Calculations with PBEsol in the unnamed code are run on 11 crystals of four elements in turn. The aim is a Debye temperature of 669.6 K. The tolerance is 20.0 K. Earlier calculations give the volume per atom for every candidate. They are listed below.

```json
[
  {"candidate": "Al2Ga3SbP4 (R3m)", "volume per atom (Å³)": 21.789},
  {"candidate": "NbVRuC (P-6m2)", "volume per atom (Å³)": 12.327},
  {"candidate": "ZrHf2C2N (P-3m1)", "volume per atom (Å³)": 12.159},
  {"candidate": "MgHf2ZnO6 (R3)", "volume per atom (Å³)": 11.441},
  {"candidate": "RbKAs2F12 (P-1)", "volume per atom (Å³)": 15.186},
  {"candidate": "Sr2NiCuP2 (P-6m2)", "volume per atom (Å³)": 19.676},
  {"candidate": "ZrNbCN (P3m1)", "volume per atom (Å³)": 11.404},
  {"candidate": "MgPbSeS (P4/mmm)", "volume per atom (Å³)": 23.770},
  {"candidate": "Ti3NbCN3 (P4mm)", "volume per atom (Å³)": 9.773},
  {"candidate": "Zn5Te2Se2S (R3m)", "volume per atom (Å³)": 23.866},
  {"candidate": "InCuAuSb (P3m1)", "volume per atom (Å³)": 20.269}
]
```

For crystals of four elements, earlier results show a trend. Where the volume per atom is larger, the Debye temperature is mostly lower. The choice of candidates follows this trend.

Candidate one is Ti3NbCN3. It yields 871.3 K.

The value is too high. RbKAs2F12 is calculated next, because its volume per atom of 15.186 Å³ is larger. The result is 181.3 K.

A linear estimate from the last two results points to a volume per atom of about 11.355 Å³. The closest remaining candidate is ZrNbCN, with 11.404 Å³. Its result is 673.0 K.

Its result matches the target of 669.6 K within the tolerance. This crystal is the one sought.